Target: a minimum direct gap of 3.995 eV for BN (Fmm2), within 0.030 eV. Setting: number of layers. Method: LDA in CP2K 2026.2. Calculations are available only at 1, 2, 3 and 4 layers.

Run one uses 2 layers and gives 4.255 eV. This exceeds the target. A single run gives no direction. At 4 layers, the result is 3.985 eV. The result lies within the tolerance. The search ends after two runs.